For BP (zinc blende), the task is to find the share of P replaced by As at which the lattice parameter a equals 4.6570 Å to within 0.0100 Å. The runs below are r2SCAN calculations done in VASP. The set of allowed settings is limited to 0, 25, 50, 75 and 100 %.

At 75 %, the first run gives a value of 4.7218 Å.

The result lies too high. One point alone does not show the trend, so we add a run at 25 %, which yields 4.5946 Å.

The last two runs define a straight line, which crosses the target at about 50 %. At 50 %, the nearest available setting, the result is 4.6579 Å.

With this result close enough to 4.6570 Å, the search ends after three runs.